Finding the share of N replaced by P that gives Ge3Sn3N8 (P-6) a chosen elastic constant C12

Our task is to find the share of N replaced by P for which the elastic constant C12 of Ge3Sn3N8 (P-6) comes to 23.19 GPa, allowing a deviation of 1.00 GPa. The calculations are done with PET-MAD-S 1.6 in UPET 0.3.1. Keep in mind that the search is limited to the settings 25, 62.5, 75 and 100 %, because runs can only be carried out at these.

At 25 %, the starting point, the calculation yields 66.31 GPa. With the starting setting at one extreme and its result too high, the remaining options all lay in one direction. Following that direction, 75 % was run next and gave 23.84 GPa. This meets the target within the tolerance, and the search stops here. All together, two runs were made.